This brief looks for the share of Al replaced by Sc at which AlN (zinc blende) has a volume per atom of 10.597 Å³, to within 0.200 Å³. The calculations use PBE and are run with VASP. For reference, the available settings are 0, 25, 50, 75 and 100 %, and no others.

The first run, at 100 %, gives 14.656 Å³. A value above the target at the outermost setting leaves settings on one side only. The next, 50 %, yields 12.584 Å³. The last two points define a straight line that meets the target at about 2 %. At 0 %, the closest available setting, the value is 10.649 Å³. With this, the target of 10.597 Å³ is reached within the tolerance, and no further runs are needed.

Below, the runs described in this text are set out in the order they were done.

```
share replaced (%)  volume per atom (Å³)
100                               14.656
50                                12.584
0                                 10.649
```